For Mg6ZnCdO8 (P2/m), the biaxial strain in the (010) plane giving a volume per atom of 9.956 Å³, with a tolerance of 0.010 Å³, was searched for. The calculations were carried out at the r2SCAN level using GPAW 26.7.0. Runs are available at 0, +0.5, +1 and +1.5 % only.

A first calculation was made at 0 %, yielding 9.883 Å³. A value that is too low has been obtained up to this point. Since stretching a crystal usually gives it more volume, the setting +0.5 % is selected next, and the result is 9.956 Å³. This lies within the tolerance, and the search is ended.